Which of 12 crystals that contain antimony has a minimum direct gap of 0.493 eV, within 0.030 eV? The minimum direct gap was calculated for one candidate at a time with PBEsol+D3 in SIESTA.

The table below lists the mean atomic mass of each candidate, which is already known.

| candidate | mean atomic mass (u) |
|---|---|
| Al3SbAsP (P3m1) | 51.43 |
| BSbO4 (P6_422) | 32.76 |
| AlGa2Sb3 (P3m1) | 88.62 |
| AlGaIn2Sb4 (Pmm2) | 101.67 |
| Ga6Sb2As3P (Pmm2) | 76.47 |
| Al4SbAsP2 (R3m) | 45.82 |
| Al2SbP (P3m1) | 51.67 |
| AlIn4SbP4 (Cm) | 73.19 |
| Al2Ga3Sb5 (R3m) | 87.19 |
| Sr2Sb2S3O2 (C2/m) | 60.77 |
| InSbSe3 (R3m) | 94.70 |
| B4Sb3As (I-42m) | 60.43 |

Within crystals that contain antimony, the mean atomic mass and the minimum direct gap have mostly moved in opposite directions in earlier results, those with a higher mean atomic mass having a smaller minimum direct gap. The next candidate is chosen accordingly.

1. A first calculation on BSbO4 yields 1.962 eV.
2. To lower the result, a candidate with a higher mean atomic mass is needed. InSbSe3, at 94.70 u, gives 0.568 eV.
3. Linear estimate from the last two results: a mean atomic mass of about 98.03 u. The closest remaining candidate is AlGaIn2Sb4, at 101.67 u. It gives 0.179 eV.

No untried candidate has a mean atomic mass in the range from 94.70 u to 101.67 u, which is where the results so far and the guiding rule place the wanted crystal. The search therefore stops here. The nearest value obtained was 0.568 eV, for InSbSe3.